The share of Ag replaced by Na that gives Ag2GeS3 (Cmc2_1) a chosen density

The density of Ag2GeS3 (Cmc2_1) should come to 3.73 g/cm³, within 0.10 g/cm³. The share of Ag replaced by Na that achieves this is sought with PBE in GPAW 26.7.0. The available settings are 0, 25, 50, 75 and 100 %, and nothing in between can be run.

Run one: 25 %, giving 3.99 g/cm³. Too high so far. With a single point the direction is unknown, so 50 % is tried next, giving 3.39 g/cm³. The search ends without a match. Between the neighbouring settings 25 % and 50 % the target of 3.73 g/cm³ is crossed, yet both results miss the tolerance. 25 % comes closest, at 3.99 g/cm³. Linear interpolation puts the target near 36 %.